## Setting the mean nearest-neighbour distance of SnS2 (P6_3mc) by adjusting the shear strain between [1-100] and [11-20]

The aim is to find the shear strain between [1-100] and [11-20] at which the mean nearest-neighbour distance of SnS2 (P6_3mc) equals 2.577 Å to within 0.001 Å. I use PET-OMat-S+D3(BJ) calculations carried out with UPET. Calculations were feasible at 0, +0.75, +1.5 and +2.25 % and at no other setting.

My first run, at +1.5 %, gives 2.572 Å.

Since the result is too low and one run does not indicate the direction, I add a run at 0 %, which gives 2.582 Å.

The last two runs, joined by a straight line, put the target at roughly +0.75 %. At +0.75 %, the nearest available setting, I find 2.577 Å.

This is close enough to 2.577 Å to meet the tolerance, and I stopped there.